Calculations with LDA in the unnamed code are used to find at which volume per atom the pressure of As (fcc) comes to 9 GPa, within 1 GPa. Runs could be performed at 16.694, 17.42, 18.146, 18.872 and 20.324 Å³ and at no other settings.

Starting at 18.146 Å³, the value obtained is 0 GPa. The value so far was too low. Since a smaller volume means a higher pressure, the next run moved to 17.42 Å³, which gave 4 GPa. A straight line through the last two runs reaches the target at about 16.51 Å³. The nearest available setting is 16.694 Å³, which gives 9 GPa. The result falls within the tolerance, which concluded the search.